For VB (rock salt), the share of V replaced by Nb is adjusted until the density comes to 7.1 g/cm³, within 0.1 g/cm³. The density is calculated with LDA in the unnamed plane-wave code. Runs are available only at 0, 33.3, 66.7 and 100 %.

The first setting is 33.3 %. It gives 6.1 g/cm³.
This is too low. One run does not show which way to go, so a second run is made at 100 %. It gives 7.3 g/cm³.
Since the target is between the results at 33.3 % and 100 %, the next run is at 66.7 %. It gives 6.7 g/cm³.
The settings 66.7 % and 100 % are neighbours. The target of 7.1 g/cm³ lies between their results. Neither result is within the tolerance. The closer one is 100 %, with 7.3 g/cm³. A straight line between the two results reaches the target at about 89 %.